The aim is to determine the biaxial strain in the (001) plane at which the band gap of Ta2O5 (C2/c) reaches 3.27 eV to within 0.01 eV. The question is addressed through calculations with TM in VASP 6.6.1. Prior to these calculations, the crystal structures were relaxed with HSE06. Runs were possible at 0, +0.5, +1 and +1.5 % only, and the discussion below is confined to these settings.

At +0.5 %, the initial calculation yields a value of 3.23 eV. Because the value is too low and one run does not show which way to move, a second setting, 0 %, is tried. The result there is 3.27 eV. This is sufficiently close to the target value of 3.27 eV, and the search ends here.